The density of CdSe (wurtzite) should come to 6.32 g/cm³ (tolerance 0.04 g/cm³). The pressure is varied, and each setting is calculated with PBEsol in VASP 6.6.1. We can set up runs at 0, 2, 4, 6 and 8 GPa and at no other setting.

At 2 GPa the result is 5.83 g/cm³. So far the value is too low. Known from physics: pressure raises the density. Next run uses 4 GPa and gives 6.01 g/cm³.

On a linear estimate the target lies at about 7.4 GPa. The closest setting that can be run is 8 GPa: 6.32 g/cm³. Close enough to 6.32 g/cm³. Stopped after three runs.